Question: which of 10 films that contain magnesium has an electron affinity of 2.1 eV, within 0.1 eV? The electron affinity is calculated with PBE in VASP 6.6.1, one candidate at a time.

Band gap for each candidate, from earlier calculations:

| candidate | crystal structure | film | band gap (eV) |
|---|---|---|---|
| MgBe3O4(11-20) | P3m1 | 7.2 Å | 3.9 |
| MgS(001) | rock salt | 13.1 Å | 2.7 |
| MgZn2Te3(11-20) | P3m1 | 6.7 Å | 1.9 |
| MgHgTeSe(11-20) | R3m | 9.0 Å | 1.4 |
| KMgAs(100) | P4/nmm | 6.9 Å | 0.5 |
| MgCO3(110) | Pnma | 9.4 Å | 3.8 |
| Mg2SeS(11-20) | R3m | 10.3 Å | 2.8 |
| MgGeO3(001) | C2/m | 22.9 Å | 1.4 |
| MgZnTe2(11-20) | P3m1 | 8.9 Å | 2.2 |
| MgSnO3(0001) | R-3 | 9.5 Å | 2.9 |

For films that contain magnesium, earlier results indicate that the electron affinity is mostly smaller where the band gap is larger. The search uses this to decide which candidate to try.

1. The first candidate is KMgAs(100). Its electron affinity is 3.0 eV.
2. This is too high. The next candidate is MgZn2Te3(11-20), whose band gap is larger, at 1.9 eV. It gives 3.5 eV.
3. MgZn2Te3(11-20) goes against the rule of thumb. Its result is further from the target. The band gap alone does not decide. The search continues. Since the value is too high, the search moves to a larger band gap. MgBe3O4(11-20), with 3.9 eV, gives 2.1 eV.

This is the one that was looked for, with the target of 2.1 eV met.